We seek the biaxial strain in the (10-10) plane at which ScB2 (P6/mmm) attains a phonon-limited resistivity at 300 K of 7.1 μΩ cm, within 0.1 μΩ cm, using PBEsol calculations in the unnamed code. Calculations are, however, available only at -1.6, -0.8, 0, +0.8 and +1.6 %, so the answer must be drawn from these settings alone.

Starting at -0.8 %, one obtains 7.5 μΩ cm. To learn how the value responds, a second calculation is carried out at 0 %, the first having come out too high. It yields 7.8 μΩ cm. On a linear estimate, the target should be met at approximately -1.87 %. The closest setting on offer is -1.6 %, and there the result is 7.1 μΩ cm. This agrees with the target of 7.1 μΩ cm to within the tolerance, and the search ends after three runs.

The runs described above are listed in the table below, in the order in which they were carried out.

```json
[
  {"strain (%)": -0.8, "resistivity from phonons at 300 K (μΩ cm)": 7.5},
  {"strain (%)": 0, "resistivity from phonons at 300 K (μΩ cm)": 7.8},
  {"strain (%)": -1.6, "resistivity from phonons at 300 K (μΩ cm)": 7.1}
]
```